## Finding the strain along [100] under uniaxial stress that gives Sc2Al3GaN6 (Cm) a chosen volume per atom

For Sc2Al3GaN6 (Cm), a volume per atom of 9.829 Å³ is targeted, with a tolerance of 0.004 Å³. The strain along [100] under uniaxial stress is varied, and each setting is calculated with MACE-MPA-0 in MACE. The search is restricted to -1, -0.5, 0, +0.5 and +1 %, since runs are possible at these settings alone.

A first calculation is made at 0 %. It yields 9.808 Å³. The value obtained so far was too low. It is known that stretching a crystal usually gives it more volume. The next run therefore used +0.5 %, on the side this points to. It gave 9.829 Å³. This value is within the tolerance. The search ends after two runs.